# Dependence of the volume per atom of Ga2O3 (R-3c) on share of Ga replaced by Al

This search addresses the share of Ga replaced by Al at which Ga2O3 (R-3c) attains a volume per atom of 9.6 Å³ (tolerance 0.1 Å³), using SevenNet at the SevenNet-l3i5+D3(BJ) level. Only the settings 0, 25, 50, 75 and 100 % were accessible to the calculations.

A value of 8.9 Å³ results from the initial calculation at 75 %. Being too low, this value is followed by a second run at 50 %, which is needed to determine the direction of change and gives 9.2 Å³.

Linear estimation based on the last two runs gives a setting of about 17 %. The run at 25 %, the closest available, results in 9.5 Å³. With 9.5 Å³ at 25 %, the target is reached. In total, three runs were required.